Selection from sheets that contain tellurium by minimum direct gap

Which of 9 sheets that contain tellurium has a minimum direct gap of 0.89 eV, within 0.03 eV? Candidates were calculated one at a time with PBE+D3(BJ) in GPAW 26.7.0.

Each candidate's mean nearest-neighbour distance, known from previous calculations, is shown in the table below.

| candidate | form | mean nearest-neighbour distance (Å) |
|---|---|---|
| In2TeSe | parallel, Se over a hollow | 2.7469 |
| Bi4Te5Se | single layer | 3.0274 |
| Sb2Te2Se | parallel, Se over Sb | 2.9425 |
| BiSbTe2S | turned 180°, Te over S | 2.9583 |
| MoTe4Br | single layer | 2.7716 |
| GaTlTeSe | single layer | 2.6703 |
| Ga4TeSe2S | single layer | 2.4619 |
| WTeSe | turned 180°, Se over Te | 2.6029 |
| GaTeCl | 3 layers | 2.3683 |

Among sheets that contain tellurium, earlier results had shown that the minimum direct gap was mostly smaller where the mean nearest-neighbour distance was larger. The candidates were picked with this in mind.

1. Ga4TeSe2S came first and gave a minimum direct gap of 1.48 eV.
2. Too high, so the search moved to a larger mean nearest-neighbour distance, choosing In2TeSe at 2.7469 Å. It gave 0.91 eV.

This was the crystal that was sought, and the search stopped after two runs.